**Screening films that contain selenium for ionisation energy**

Calculations with MS2 in VASP, carried out for one candidate at a time, are used to find which of 12 films that contain selenium has an ionisation energy of 5.00 eV within 0.06 eV. The geometries used here come from an earlier relaxation with r2SCAN. The band gap of every candidate is known from earlier calculations and is given in the following table.

```
candidate        crystal structure    film  band gap (eV)
InAgSe2(110)                 I-42d  13.1 Å            1.1
CdHgSeS(11-20)                 R3m   8.5 Å            1.3
CdPbTeSe(11-20)                R3m   8.5 Å            1.2
Zn2CdSeS2(100)               I-4m2   9.9 Å            2.1
CaSe(110)                rock salt   6.2 Å            1.5
Pb2SeS(110)                 P4/mmm   9.0 Å            0.9
MnSeO3(100)                   Pnma  12.0 Å            1.7
Cd2SeS(11-20)                 P3m1   6.3 Å            2.2
Tl3AsSe2S(010)                  Cm  14.4 Å            1.2
CdSe(110)              zinc blende   4.4 Å            2.1
Na2Se(110)            antifluorite   9.7 Å            2.5
MgCdSeS(11-20)                P3m1  10.4 Å            2.4
```

In earlier work on films that contain selenium, crystals with a larger band gap were mostly found to have a higher ionisation energy. The search uses this tendency to select candidates.

1. For the first candidate, MnSeO3(100), the calculation gives 5.64 eV.
2. As the result exceeds the target, the next candidate has a smaller band gap. This is CdPbTeSe(11-20), at 1.2 eV, which gives 4.99 eV.

This crystal is therefore the one sought, and the search ends.